This search looks for the pressure at which the effective hole mass of Li4GeCO6 (C2) comes to 1.667 mₑ, within 0.020 mₑ. Each run uses r2SCAN in VASP. Only the values 0, 8, 12 and 16 GPa can be sampled in the calculations.

The search begins at 0 GPa, which gives 2.211 mₑ. Run one used the outermost setting, and the value came out too high. The remaining settings are all on one side. The search moved to 8 GPa. This run gave 1.708 mₑ.

The direction was right, but the step was too small. A run further on, at 12 GPa, gives 1.613 mₑ. No setting meets the target. The settings 8 GPa and 12 GPa are neighbours, and the target of 1.667 mₑ lies between their results. Neither result is within the tolerance. The closest is 8 GPa, with 1.708 mₑ. A straight line between the two results reaches the target at about 9.7 GPa.

All runs described above are listed below in the order they were made.

```
pressure (GPa)  hole mass (mₑ)
0                        2.211
8                        1.708
12                       1.613
```